### Biaxial strain in the (0001) plane as a handle on the in-plane stress of SiO2 (P6_3/mmc)

The goal is an in-plane stress of -6.915 GPa, within 0.700 GPa, for SiO2 (P6_3/mmc). The setting to adjust is the biaxial strain in the (0001) plane, and each run uses PBEsol in VASP 6.6.1. You may choose from -2.4, -1.2, +1.2 and +2.4 %, and no other settings are possible.

We start at +2.4 % and obtain 6.562 GPa. So far the result is too high, and it is known that more stretching needs more tensile stress. The search therefore continues with +1.2 % and obtains 3.340 GPa. Next, a linear estimate from the last two runs gives about -2.6 %, so the run is made at -2.4 %. It gives -6.949 GPa. That is close enough to -6.915 GPa to lie within the tolerance, so the search stops after three runs.